### Finding the biaxial strain in the (111) plane at which ZnCu (CsCl type) reaches a target basal-plane product of resistivity and mean free path

We sought the biaxial strain in the (111) plane at which the basal-plane product of resistivity and mean free path of ZnCu (CsCl type) reaches 6.985 ×10⁻¹⁶ Ω m², within 0.010 ×10⁻¹⁶ Ω m², using PBEsol calculations in VASP. Only the settings -2, -1, +1 and +2 % are accessible in the present set of runs.

At +2 %, the initial calculation yields 7.159 ×10⁻¹⁶ Ω m².

-1 % was tried next, because the first run, made at the end of the range of settings, gave a value that was too high and left candidates on one side only. It gave 6.991 ×10⁻¹⁶ Ω m².

This lies within the tolerance, and the search for 6.985 ×10⁻¹⁶ Ω m² ended after two runs.